Crystals that contain palladium with a given electronic permittivity

The search seeks, among 11 crystals that contain palladium, one with an electronic permittivity of 5.12 to within 0.10, calculating each candidate in turn with PBE in VASP. Earlier calculations provide the band gap for every candidate, as shown below.

```
candidate            band gap (eV)
Li2PdS2 (Immm)               0.595
Rb2PdCl6 (Fm-3m)             1.294
Li2PdO2 (Immm)               1.139
Rb4PdPtC4 (C2/m)             1.310
Rb2PdC2 (P-3m1)              1.525
Ca4PdO6 (R-3c)               1.785
Mg4PdO6 (R-3c)               1.969
CaPdF6 (R-3)                 2.058
Sr4PdO6 (R-3c)               1.571
BaLiPdH3 (P6_3/mmc)          1.276
Li2PdH4 (I4/mmm)             1.347
```

Among crystals that contain palladium, a larger band gap has mostly gone with a lower electronic permittivity in earlier results. The choice of candidates follows this rule.

For Li2PdO2, the first candidate, the electronic permittivity comes out as 5.39.

Too high, so the search turns to a larger band gap, choosing BaLiPdH3 (1.276 eV), which gives 6.67.

Against the rule of thumb, BaLiPdH3 lies further from the target, a sign that band gap is not all that counts. To lower the result, Ca4PdO6, with a larger band gap of 1.785 eV, is calculated next: 5.11.

This crystal meets the criterion, and the search concludes after three runs.